The aim is to identify, among 13 point defects in crystals that contain tungsten, a crystal whose change in volume per atom is -0.463 % within 0.100 %. Calculations with PET-OMAD-S+D3(BJ) in UPET 0.3.1 are performed on one candidate at a time. Earlier calculations provide the distance to the site's neighbours of each candidate, as listed in the following table.

| candidate | crystal structure | defect | mean distance to neighbours (Å) |
|---|---|---|---|
| WMoSe2S2 | P-6m2 | Sb-doped, cell of 24 atoms | 2.7211 |
| WTeSe | P-6m2 | Bi-doped, cell of 24 atoms | 2.8024 |
| W4Te3Se5 | Cm | Sb-doped, cell of 24 atoms | 2.7280 |
| WMo2Se6 | Cm | S-doped, cell of 27 atoms | 2.3917 |
| W2Se3S | P3m1 | 16.7% Br | 2.6292 |
| WSeS | P-6m2 | V-doped, cell of 24 atoms | 2.3470 |
| WMoSe4 | P-6m2 | As-doped, cell of 24 atoms | 2.5491 |
| W3MoS8 | Imm2 | Re-doped, cell of 24 atoms | 2.3750 |
| WSe2 | Pmn2_1 | 6.25% Sb | 2.7861 |
| WMoSeS3 | Pm | P-doped, cell of 24 atoms | 2.4264 |
| W4Se5S3 | P3m1 | Br-doped, cell of 36 atoms | 2.5821 |
| W2Mo2Te5Se3 | Cm | 20% Sb | 2.7514 |
| W4SeS7 | Cm | 14.3% P | 2.4359 |

The choice of candidates rests on earlier findings for point defects in crystals that contain tungsten, according to which their distances to the site's neighbours and changes in volume per atom mostly increase together.

1. The search begins with Bi-doped WTeSe, for which the calculation gives 1.920 %.
2. Because this value is above the target, the next calculation concerns W4SeS7 with 14.3% P, whose distance to the site's neighbours is smaller, at 2.4359 Å. It returns -0.406 %.

The value lies within the tolerance of the target, and the crystal sought has been identified after two runs.